Matching a required volume per atom within a set of crystals of four elements

Which of 11 crystals of four elements reaches a volume per atom of 21.60 Å³ within 0.90 Å³? I address this with PBE calculations in VASP, one candidate after another.

Each candidate's mean atomic mass is known in advance, as listed in the following table.

```json
[
  {"candidate": "GeSnSb4Se8", "structure": "P2/m", "mean atomic mass (u)": 93.58},
  {"candidate": "Li2ScAlO4", "structure": "P-3m1", "mean atomic mass (u)": 18.73},
  {"candidate": "Al2Ga3In3P8", "structure": "P3m1", "mean atomic mass (u)": 53.46},
  {"candidate": "Sr2MnCoO6", "structure": "Fm-3m", "mean atomic mass (u)": 38.51},
  {"candidate": "Ba3SrZr4O12", "structure": "Pm", "mean atomic mass (u)": 52.82},
  {"candidate": "Cs2Cu2IBr5", "structure": "Fmm2", "mean atomic mass (u)": 91.93},
  {"candidate": "Ga8SbAsP6", "structure": "Cm", "mean atomic mass (u)": 58.77},
  {"candidate": "HfTa2Mn2Ga6", "structure": "Pmmn", "mean atomic mass (u)": 97.15},
  {"candidate": "Mg2HgSn2S5", "structure": "I4/mmm", "mean atomic mass (u)": 64.69},
  {"candidate": "Sr2CaHf2O7", "structure": "I4mm", "mean atomic mass (u)": 57.02},
  {"candidate": "Rb2MnInP2", "structure": "Cmce", "mean atomic mass (u)": 67.11}
]
```

Earlier results for crystals of four elements show that those with a higher mean atomic mass mostly have a larger volume per atom. I use this trend to guide the choice of the next candidate.

The first candidate is Cs2Cu2IBr5, for which I obtain 34.68 Å³. The value lies above the target, so I select Ba3SrZr4O12, with a lower mean atomic mass of 52.82 u. I find 14.97 Å³. Following a straight line through the last two results, the target should lie near a mean atomic mass of 65.98 u. The closest remaining candidate, Rb2MnInP2 at 67.11 u, gives 34.56 Å³. From a linear estimate based on the last two results, I expect the target near a mean atomic mass of 57.66 u. The nearest remaining candidate is Sr2CaHf2O7, at 57.02 u, which yields 14.64 Å³. A straight line through the last two results puts the target at a mean atomic mass of about 60.55 u. Of the remaining candidates, Ga8SbAsP6 (58.77 u) comes closest and gives 22.21 Å³. I therefore take this crystal as the one I was looking for, since its result meets the target within the tolerance. In total I made five runs.